# Screening crystals that contain indium for a target estimated Vickers hardness

One candidate at a time, PBEsol runs in the unnamed code look for a crystal among 11 crystals that contain indium with an estimated Vickers hardness of 6.2 GPa, within 0.2 GPa. Each candidate's formation energy, taken from earlier calculations:

| candidate | structure | formation energy (eV/atom) |
|---|---|---|
| GaIn5N6 | P31m | -0.08 |
| In3SbAsP | Imm2 | -0.13 |
| AlGa2In3Sb4P2 | C2 | -0.13 |
| Al3GaInSb5 | R3m | -0.10 |
| AlIn4P5 | R3m | -0.26 |
| Al2Ga3InAsN5 | P3 | -0.59 |
| Al5InP6 | P3m1 | -0.50 |
| In6SbAsP4 | C222 | -0.16 |
| GaIn5As2P4 | P1 | -0.22 |
| Al5InP6 | P31m | -0.51 |
| Ga3InB2P6 | C2 | -0.25 |

Earlier results for crystals that contain indium show that a higher formation energy mostly goes with a lower estimated Vickers hardness, which guides the choice.

GaIn5As2P4 comes first. Its estimated Vickers hardness is 4.9 GPa. To go up, the next choice is AlIn4P5, whose formation energy of -0.26 eV/atom is lower. It gives 5.2 GPa. The result is too low. Next comes Al5InP6 (P31m), whose formation energy is lower (-0.51 eV/atom). It gives 6.3 GPa. That matches the target of 6.2 GPa, so this is the crystal sought, found after three runs.